## The maximum zone-centre phonon frequency without LO shift of crystals that contain tellurium and a search for a set value

Among 8 crystals that contain tellurium, we search for a maximum zone-centre phonon frequency without LO shift of 326.9 cm⁻¹, with a tolerance of 9.0 cm⁻¹. The maximum zone-centre phonon frequency without LO shift is calculated for one candidate after another, with PET-MAD-S 1.6+D3(BJ) in UPET. We already have the mean nearest-neighbour distance for each candidate from earlier calculations. Here they are.

```
candidate         mean nearest-neighbour distance (Å)
ZnPbTeSe (R3m)                                 2.6826
In4TeSe2S (P3m1)                               2.6655
Ga4TeSe2S (P3m1)                               2.4552
Ga4Te2SeS (P3m1)                               2.4819
Cd4TeS3 (P-43m)                                2.5818
LiBiTeO6 (Imma)                                2.0141
Cs2HgTe2 (Pbam)                                3.1086
Al4TeSe2S (P3m1)                               2.4656
```

The choice was guided by earlier results for crystals that contain tellurium. In that group, those with a larger mean nearest-neighbour distance mostly have a lower maximum zone-centre phonon frequency without LO shift. The first candidate is Cd4TeS3. Its maximum zone-centre phonon frequency without LO shift comes out as 272.1 cm⁻¹. The value is too low, so the next crystal needs a smaller mean nearest-neighbour distance. We try Ga4Te2SeS (2.4819 Å) and get 308.5 cm⁻¹. The last two results give a linear estimate of about 2.4314 Å for the mean nearest-neighbour distance. Among those left, Ga4TeSe2S is nearest, at 2.4552 Å. It gives 325.2 cm⁻¹. The value is close enough to 326.9 cm⁻¹. This crystal is the answer.